The question was which of 14 crystals of space group P6_3/mmc had a density of 6.8 g/cm³, within 0.3 g/cm³. It was answered by PBE+D3(BJ) calculations in VASP, one candidate after another.

The mean atomic mass of every candidate was already known and is listed below.

\begin{tabular}{lr}
\hline
candidate & mean atomic mass (u) \\
\hline
TiAs & 61 \\
K & 39 \\
Ge & 73 \\
GeCl2 & 48 \\
TaS2 & 82 \\
Cd & 112 \\
Sr & 88 \\
Rb & 85 \\
Mg & 24 \\
InSe & 97 \\
Zr & 91 \\
WTe2 & 146 \\
Ag & 108 \\
GaSe & 74 \\
\hline
\end{tabular}

Among crystals of space group P6_3/mmc, a higher mean atomic mass mostly went with a higher density in earlier results, and the search made use of this.

The search began with Cd, whose density came out as 8.7 g/cm³. The result was above the target, and the next candidate was chosen with a lower mean atomic mass. This was Zr (91 u), which gave 6.8 g/cm³. This crystal met the target of 6.8 g/cm³ and was therefore the one sought.